Search over share of Ag replaced by Pt for a chosen volume per atom of TaAg4 (I4/m)

Question: at which share of Ag replaced by Pt does the volume per atom of TaAg4 (I4/m) reach 15.39 Å³, within 0.07 Å³? Answered with PBEsol calculations in the unnamed plane-wave code. Calculations can be done at 0, 25, 50, 75 and 100 % only.

Initial setting 25 % gives 16.29 Å³. Above target. To find the direction, a second run at 50 %: 15.86 Å³.

From a linear estimate, the target lies at about 77 %. Running the nearest setting, 75 %: 15.58 Å³. A straight line through the last two runs reaches the target at about 92 %. Nearest available setting: 100 %, giving 15.34 Å³. That lies close enough to the target of 15.39 Å³, and the search stops here after four runs.